Using PBEsol as run in the unnamed code, calculations are performed for Ga4AsP3 (Cm) at several values of the share of Ga replaced by Al until its mean nearest-neighbour distance lies within 0.0008 Å of 2.3682 Å. It should be kept in mind that the runs are restricted to the settings 0, 25, 50, 75 and 100 %.

Starting at 0 %, the calculation returns 2.3625 Å. The search began at one of the two extreme settings, and the value obtained there was too low. This leaves only the settings on a single side as options, and 25 % was run next. It gave 2.3660 Å. By a linear estimate from the two most recent runs, the target lies at about 41 %. The calculation at the nearest available setting, 50 %, gives 2.3702 Å. The search ends without a setting that meets the target of 2.3682 Å. It lies between the results of 25 % and 50 %, two neighbouring settings, and neither is close enough. The nearer one is 50 %, which gives 2.3702 Å. Joining the two results by a straight line, one would expect to reach the target at about 38 %.